The aim was an electron affinity of 4.47 eV for BiSbTe3 (single layer), with a tolerance of 0.03 eV, reached by varying the biaxial strain in its plane. All runs were done in VASP 6.6.1 at the r2SCAN+rVV10 level. The calculations used structures previously relaxed with LDA. Runs were available for 0, +0.8, +1.6 and +3.2 %, and only for these.

The first run, at +3.2 %, gave 4.72 eV. The first run used a setting at one end of the range and gave a value that was too high. The search therefore moved to the only side left and tried +0.8 %, which gave 4.32 eV.

A linear estimate from the last two runs put the target at about +1.70 %. The run was made at +1.6 %, the closest setting available, and gave 4.46 eV. This was within the tolerance, and the search ended after three runs.